For MgZnO2 (R-3m) I look for the strain along [0001] under uniaxial stress that brings the volume per atom to 9.192 Å³ within 0.007 Å³. The runs are PBEsol+D3(BJ) calculations done in SIESTA 5.4.2. The available settings are limited to -3, -2, -1 and 0 %. No other settings can be run.

At -1 % the result is 9.273 Å³. The value so far is too high. Since stretching a crystal usually gives it more volume, I move to -2 %, which gives 9.226 Å³. A linear estimate from the last two runs puts the target near -2.7 %. I run at -3 %, the closest available setting, and get 9.189 Å³. With this value inside the tolerance, the search is complete after three runs.